Calculations with PET-MAD-S 1.6 in UPET, carried out for one candidate at a time, are used to find which of 11 crystals of space group Pm that contain arsenic has a volume per atom of 24.26 Å³ within 0.40 Å³.

The following table gives the known mean atomic mass of every candidate.

| candidate | mean atomic mass (u) |
|---|---|
| Al6SbAs2P3 | 43.87 |
| Al2In2SbAsP2 | 67.78 |
| Al5Ga2InAs6N2 | 54.17 |
| Ga2In2Sb3As | 101.16 |
| AlGa2InSb3As | 90.18 |
| Sc2TaVAl2As2 | 65.70 |
| Al6Sb3As2P | 59.00 |
| Ga4In6Sb3AsP6 | 79.69 |
| Al7Ga2InSb6As4 | 73.67 |
| In4SbAs2N | 93.11 |
| Al2Ga2As3N | 54.02 |

Among crystals of space group Pm that contain arsenic, a higher mean atomic mass has in earlier results mostly gone together with a larger volume per atom, and the selection follows this relation. Calculated first, Al6Sb3As2P has a volume per atom of 25.64 Å³. This is too high, so a crystal with a lower mean atomic mass is taken next: Al2Ga2As3N, whose mean atomic mass is 54.02 u. It gives 19.62 Å³. Joining the two latest results by a straight line gives a mean atomic mass of roughly 57.86 u for the target. Among those left, Al5Ga2InAs6N2 (54.17 u) is nearest, and its result is 19.63 Å³. The search ended without a match. The results so far and the rule that guided the search place the wanted crystal at a mean atomic mass between 54.17 u and 59.00 u, but none of the untried candidates lies in that range. The closest result was that of Al6Sb3As2P, at 25.64 Å³.